**Pressure and the mean nearest-neighbour distance of Si2GeSnO8 (Imm2)**

The pressure required for Si2GeSnO8 (Imm2) to have a mean nearest-neighbour distance of 1.8172 Å, within a tolerance of 0.0020 Å, is found through a series of rigid-ion Morse calculations in LAMMPS 22 Jul 2025. Calculations are available only at the settings 0, 5, 10 and 15 GPa.

At 10 GPa, the initial run gives 1.8217 Å. Physical reasoning fixes the next step. The present value is too high, and pressure usually brings the atoms closer together, so the search continues with 15 GPa, giving 1.8135 Å. No available setting meets the target within the tolerance. The target of 1.8172 Å lies between the results for the neighbouring settings 10 GPa and 15 GPa, but neither result is close enough. The nearest is 15 GPa, with 1.8135 Å, and a linear interpolation between the two reaches the target at about 12.7 GPa.